At what strain along [0001] under uniaxial stress does the mean nearest-neighbour distance of Cr3O (P-31c) come to 1.976 Å, within 0.001 Å? Calculations with PBEsol in Quantum ESPRESSO will settle this. The calculations are limited to a fixed set of settings, namely -1.2, 0, +1.2 and +2.4 %, and no values in between are available.

The first calculation is done at 0 %. It gives 1.981 Å.

The value so far is too high. Since stretching a crystal usually moves its atoms apart, the next setting should lie on the side this indicates, and so we take -1.2 %, which gives 1.976 Å.

With this the target of 1.976 Å is reached within the tolerance, and the search ends after two runs.